Finding the strain along [001] under uniaxial stress that gives MgGeP2 (I-42d) a chosen band gap

Using the unnamed code with PBEsol, we search for the strain along [001] under uniaxial stress giving MgGeP2 (I-42d) a band gap of 1.407 eV, within 0.007 eV. Runs can only be done at 0, +0.8, +1.6 and +2.4 %.

First, at 0 %: 1.294 eV. Since the opening run used a limiting setting and its value was too low, only one side is left to try. Running +1.6 % next gives 1.404 eV. Since this falls within the tolerance, no further run is needed.